### Which strain along [0001] under uniaxial stress brings GaInBP3 (P3m1) to the target mean nearest-neighbour distance?

The aim is to find the strain along [0001] under uniaxial stress at which GaInBP3 (P3m1) reaches a mean nearest-neighbour distance of 2.1926 Å, to within 0.0006 Å. We use PBEsol calculations, run in ABINIT. Calculations are only available at the following settings: -3, -2, -1 and 0 %.

We start at -2 %, which gives 2.1885 Å.
The value so far is too low. Since stretching a crystal usually moves its atoms apart, the next setting to try is -1 %, which gave 2.1923 Å.
That is inside the tolerance for a target of 2.1926 Å, so we stop after two runs.